### Minimum direct gap across crystals that contain indium: locating a wanted value

We look for a crystal among 10 crystals that contain indium with a minimum direct gap of 1.64 eV, to within 0.06 eV. Each candidate is calculated separately, using r2SCAN in the unnamed plane-wave code. The relaxation of the structures was carried out with PBEsol, before the calculations reported here. For every candidate, the mean atomic mass is known beforehand and given below.

```
candidate    structure  mean atomic mass (u)
AlGaInAs3       C222_1                 72.72
Ga3InSb2AsP         Cm                 84.18
Ga3InP4             Cm                 55.99
Sc3InN4           R-3m                 38.21
AlGaIn2As4          Cm                 78.25
InGaZnO4           R3m                 44.85
ZnIn2O4         spinel                 51.29
Sc2GaInN4       P2_1/m                 41.31
Al2In4Sb3P3         Cm                 80.95
Al5In3N8            Cm                 36.96
```

In earlier results for crystals that contain indium, the minimum direct gap has mostly been smaller where the mean atomic mass is higher, so the mean atomic mass serves as a guide for picking candidates.

1. The first candidate is AlGaInAs3, and its minimum direct gap comes out as 1.10 eV.
2. The target lies above this result, so the search continues with ZnIn2O4, which has a lower mean atomic mass of 51.29 u. It yields 1.93 eV.
3. The linear estimate from the last two results is a mean atomic mass of about 58.78 u. We take Ga3InP4, the nearest candidate left with 55.99 u, and obtain 1.47 eV.

The search ends here without a match. Judging from the results so far and the rule that guided the search, the crystal we want should have a mean atomic mass between 51.29 u and 55.99 u, but none of the untried candidates falls in that range. The closest result was that of Ga3InP4, at 1.47 eV.